Control of density in NiSe2 (CdI2 type) by biaxial strain in the (0001) plane

In this example, runs with r2SCAN+D3(BJ) in VASP are made at different settings of biaxial strain in the (0001) plane until the density of NiSe2 (CdI2 type) lies within 0.01 g/cm³ of 6.58 g/cm³. Calculations are available only at the following settings: -2.4, -1.2, 0, +1.2 and +2.4 %.

The search starts at 0 %. The result there is 6.71 g/cm³.

The value so far is too high. Since stretching a crystal usually lowers its density, the next setting is +2.4 %, which gives 6.59 g/cm³. The result lies within the tolerance of the target value, and the search stops after two runs.